At what biaxial strain in the (001) plane is the density of SrFe2P4O14 (P-1) equal to 3.246 g/cm³, within 0.010 g/cm³? We settle this with MACE-MPA-0 calculations in MACE. In this set of calculations, runs are possible at -3, -1.5, 0, +1.5 and +3 % and nowhere in between.

Starting at 0 %, we obtain 3.356 g/cm³. The current value is too high. From physics, stretching a crystal usually lowers its density, so the search moves on to +3 %. The result is 3.245 g/cm³. This lands close enough to 3.246 g/cm³, and we stop. An interpolation between the runs puts the exact 3.246 g/cm³ at about +2.97 %.